Screening crystals of space group P-43m for a target elastic constant C11

Goal: find one of 12 crystals of space group P-43m with an elastic constant C11 of 94.5 GPa, within 4.0 GPa. Candidates are calculated one by one with r2SCAN in the unnamed code. The table lists the mean nearest-neighbour distance of each candidate from earlier calculations.

```
candidate  mean nearest-neighbour distance (Å)
Na3CuBr4                                  2.61
Si7Ge                                     2.36
ZnBe3Se4                                  2.28
Ga4Sb3P                                   2.51
Si3SnC4                                   1.94
GeSn4C3                                   2.28
In4PN3                                    2.24
Ga4Sb3As                                  2.56
Ag4SO                                     2.11
FeCu3Se4                                  2.38
Zn3Sb2P4                                  2.56
Cu4SO                                     1.89
```

Among crystals of space group P-43m, a larger mean nearest-neighbour distance mostly goes with a lower elastic constant C11. Earlier results show this, and the search uses it.

First we calculate Si7Ge. The elastic constant C11 is 163.1 GPa. This is too high. So a crystal with a larger mean nearest-neighbour distance is next: Ga4Sb3As, with 2.56 Å. It gives 91.9 GPa. The search is complete. This is the crystal it was looking for.